### Minimum direct gap across a set of crystals of space group P-3

Using PBEsol in VASP 6.6.1, the minimum direct gap of 9 crystals of space group P-3 is calculated one candidate at a time until one lies within 0.20 eV of 5.00 eV.

Earlier calculations give the volume per atom for every candidate, as shown in the following table.

| candidate | volume per atom (Å³) |
|---|---|
| K2SnF6 | 15.6 |
| BaGa2Si2O8 | 15.2 |
| Ba3Si6N2O12 | 13.7 |
| K2TeO3 | 19.9 |
| K2TiSb2S6 | 25.2 |
| Tl2SnAs2S6 | 24.9 |
| BaIn2Si2O8 | 16.9 |
| BaAl2Si2O8 | 14.7 |
| CsSbP2O8 | 15.7 |

Earlier results for crystals of space group P-3 show that those with a larger volume per atom mostly have a smaller minimum direct gap. This trend guides the choice of candidates.

The first candidate is BaIn2Si2O8, with a minimum direct gap of 3.09 eV.

The result falls short of the target. The next candidate therefore has a smaller volume per atom: BaAl2Si2O8 (14.7 Å³), which gives 5.06 eV.

With a result inside the tolerance, this is the crystal sought, found after two runs.